Using PBEsol in the unnamed plane-wave code, we calculate the mean nearest-neighbour distance of 14 crystals that contain indium one by one until a value of 2.26 Å, within 0.04 Å, turns up.

The table below gives the known mean atomic mass of every candidate.

```
candidate             mean atomic mass (u)
In3BN4 (P-43m)                          51
Al2In2As3N (Amm2)                       65
In2Ag (P4/mmm)                         113
AlInO3 (R-3c)                           38
AlIn3Co2Ni2 (I4mm)                      76
Sc2Al2Ga2InN7 (Imm2)                    35
Al2GaInN4 (P-42m)                       37
InN (NiAs type)                         64
ScInN2 (Fd-3m)                          47
Ba2MgInSiGe (Cm)                        86
Li4ZnIn2Co (R3m)                        48
InN (wurtzite)                          64
Cs2RbInF6 (Fm-3m)                       58
AlIn3Se4 (Pm-3m)                        86
```

Earlier results for crystals that contain indium point to a trend. A higher mean atomic mass mostly comes with a larger mean nearest-neighbour distance, so we pick candidates accordingly.

1. The calculation for Ba2MgInSiGe, our first candidate, gives a mean nearest-neighbour distance of 2.94 Å.
2. The value is above the target. A lower mean atomic mass is therefore sought, and ScInN2 (47 u) is calculated next, giving 2.26 Å.

The result is close enough to 2.26 Å, so we have found the crystal we were after.